Among 10 crystals with the half-Heusler structure that contain platinum, we seek one whose formation energy is −0.46 eV/atom within 0.04 eV/atom, calculating candidates one by one with LDA in SIESTA. The table below lists the mean nearest-neighbour distance of every candidate, taken from earlier calculations.

| candidate | mean nearest-neighbour distance (Å) |
|---|---|
| HfPtGe | 2.62 |
| MgPtSb | 2.71 |
| TiPtGe | 2.55 |
| AlCuPt | 2.45 |
| MnPtSb | 2.65 |
| YPtSb | 2.81 |
| GaInPt | 2.66 |
| ScPtSb | 2.72 |
| VPtSi | 2.48 |
| HfPtSi | 2.60 |

Within crystals with the half-Heusler structure that contain platinum, those with a larger mean nearest-neighbour distance have mostly shown a lower formation energy in earlier results, and the selection follows this rule.

1. For HfPtGe, the first candidate, the result is −1.00 eV/atom.
2. This is too low, so a crystal with a smaller mean nearest-neighbour distance is next: VPtSi, with 2.48 Å. It gives −0.43 eV/atom.

With this result the crystal sought is found, and no further candidates are examined.